The question is at which biaxial strain in the (001) plane the maximum atomic spin moment of Mn3ZnN (Pm-3m) reaches 1.382 μB, within 0.005 μB. I answered it with PBEsol calculations in VASP. The runs are limited to -3, -2, -1 and 0 %.

The first run, at 0 %, gives 1.288 μB. My first run sat at the very end of the available settings. Its value came out too low. So the search can only move in one direction. I ran −2 % next. The result is 1.349 μB. The linear estimate from the last two runs is about −3.1 %. I used −3 %, the closest setting, and got 1.385 μB. This hits the target: −3 % gives 1.385 μB.